The target is a density of 7.299 g/cm³ for TaAlO4 (Cmmm), within 0.020 g/cm³, and the setting to find is the biaxial strain in the (100) plane. The runs used LDA in Quantum ESPRESSO. The setup allows runs at -1, 0, +1 and +2 % and at no other settings.

Run one, at 0 %: 7.443 g/cm³.

The value so far is too high. Since stretching a crystal usually lowers its density, the next run was +1 %, which gave 7.312 g/cm³. This meets the target of 7.299 g/cm³ within the tolerance, and the search stops after two runs.